**Screening crystals that contain silver for their mean nearest-neighbour distance**

This section describes a search among 10 crystals that contain silver for a mean nearest-neighbour distance of 2.628 Å, allowing 0.040 Å. Candidates are calculated one at a time with PBEsol in VASP.

The known values of the mean atomic mass for all candidates are collected in the table below.

| candidate | mean atomic mass (u) |
|---|---|
| InCd2Ag (F-43m) | 111.88 |
| Ag2Se (antifluorite) | 98.24 |
| K2GaAgCl6 (Fm-3m) | 46.85 |
| AgNbO3 (R-3) | 49.75 |
| YAg2Sn (Heusler) | 105.84 |
| Co2AgPd (P2/m) | 83.04 |
| CuAg7O4 (R-3m) | 73.55 |
| Ag2HgGeTe3Se (Cm) | 118.84 |
| InAg3Au (R3m) | 127.08 |
| AgAuPdSn (P3m1) | 132.49 |

For crystals that contain silver, earlier results indicate that the mean nearest-neighbour distance is mostly larger where the mean atomic mass is higher. The choice of candidates follows this trend.

For InAg3Au, the first candidate, the calculation yields 2.872 Å.

To bring the value down, the next candidate is YAg2Sn, with a lower mean atomic mass, namely 105.84 u. Its result is 2.991 Å.

With YAg2Sn the value moves away from the target, which shows that the mean atomic mass is not the only factor. We carry on with the search. Since the value is too high, we choose CuAg7O4, which has a lower mean atomic mass of 73.55 u. The calculation yields 1.987 Å.

A straight line through the last two results puts the target at a mean atomic mass of about 94.17 u. Of the candidates left, Ag2Se comes nearest, at 98.24 u, and it gives 2.725 Å.

The result lies above the target, and we therefore turn to a crystal with a lower mean atomic mass: Co2AgPd, whose mean atomic mass is 83.04 u. It gives 2.646 Å.

This is close enough to the target of 2.628 Å, so this is the crystal we set out to find.